Using PBE in Quantum ESPRESSO 7.5, we look for the biaxial strain in the (100) plane at which Pb3TeSe2 (C2/c) has a minimum direct gap of 0.481 eV, give or take 0.006 eV. The workflow can run calculations only at -2.4, -1.6, -0.8 and 0 %.

At 0 %, the first calculation gives 0.550 eV. The first run used the setting at one end of the available range, and its result was too high. That leaves only the settings on one side, so the workflow moves on to −1.6 %, which gives 0.485 eV. This meets the target within the tolerance, and the search is complete after two runs.